Using PET-OMat-S in UPET 0.3.1, we calculate the Young's modulus of 9 crystals that contain niobium one at a time until we find one that reaches 259.6 GPa within 8.0 GPa.

Before starting, we list the formation energy of each candidate, which is known from earlier calculations.

| candidate | formation energy (eV/atom) |
|---|---|
| NbFeP (half-Heusler) | -0.669 |
| TaNb2WMo (Amm2) | -0.081 |
| TaNb2 (Fmmm) | 0.002 |
| NbSi2 (P6/mmm) | -0.060 |
| HfNb4N5 (C2/m) | -1.135 |
| NbAl2Co8W (P3m1) | -0.160 |
| NbAl2Ir (I-4m2) | -0.480 |
| NbWC2 (P4/mmm) | -0.120 |
| NbAl2Co (I-4m2) | -0.236 |

Our choice is guided by earlier results for crystals that contain niobium, in which a higher formation energy mostly went along with a lower Young's modulus.

1. For the first candidate, TaNb2, the Young's modulus comes to 40.4 GPa.
2. To raise the result, a candidate with a lower formation energy is selected: NbFeP (-0.669 eV/atom), giving 257.6 GPa.

This crystal thus meets the target of 259.6 GPa within the tolerance, and the search is complete after two runs.